## Identifying a crystal with the target ionisation energy among films that contain oxygen

We search 11 films that contain oxygen for an ionisation energy of 7.09 eV, within 0.20 eV, with one HSE06 calculation in the unnamed code per candidate. The calculations use structures previously relaxed with r2SCAN. Earlier calculations give the following values of band gap for the candidates.

| candidate | crystal structure | film | band gap (eV) |
|---|---|---|---|
| Ba3IrO6(010) | C2/m | 12.0 Å | 1.671 |
| CaRu2O6(11-20) | P-31m | 10.4 Å | 0.523 |
| Nb2Cu3O8(010) | P-1 | 14.4 Å | 0.541 |
| LaAlO3(11-20) | R-3c | 10.7 Å | 5.195 |
| KLaTiO4(100) | P4/nmm | 9.5 Å | 4.185 |
| HfO2(110) | P4_2/mnm | 6.9 Å | 5.586 |
| ScGaCu2O4(11-20) | P-3m1 | 4.6 Å | 2.143 |
| NaCoO2(11-20) | R-3m | 7.2 Å | 2.291 |
| WO3(11-20) | P6/mmm | 12.4 Å | 1.860 |
| BaSrCa2Sb2O(100) | I4mm | 4.8 Å | 1.123 |
| LaYO3(11-20) | P-3m1 | 7.5 Å | 3.864 |

Earlier results for films that contain oxygen show that those with a larger band gap mostly have a higher ionisation energy, which guides the choice.

The search begins with KLaTiO4(100), with an ionisation energy of 5.30 eV.

Since the result is too low, we turn to a larger band gap and take HfO2(110) (5.586 eV). It gives 8.53 eV.

The straight line through the last two results reaches the target near a band gap of 4.961 eV. The nearest candidate left is LaAlO3(11-20) (5.195 eV), with 7.16 eV.

This crystal matches the target of 7.09 eV within tolerance and is the one sought, found after three runs.